Target: a lattice parameter a of 4.212 Å ± 0.005 Å for ZrTiS4 (P-4m2). Setting varied: pressure. Method: GFN1-xTB in tblite. Runs are available only at 0, 2, 4, 6 and 8 GPa.

Run 1 at 0 GPa: 4.290 Å. The result so far is too high. Since pressure usually shortens the lattice parameters, the next run uses 2 GPa, which gives 4.260 Å.

The last two results, joined by a straight line, point to about 5.2 GPa. We run the nearest available setting, 6 GPa, and obtain 4.209 Å. This is within the tolerance, and the search ends.

The complete set of runs, in the order they were made, appears in the table below.

| pressure (GPa) | a (Å) |
|---|---|
| 0 | 4.290 |
| 2 | 4.260 |
| 6 | 4.209 |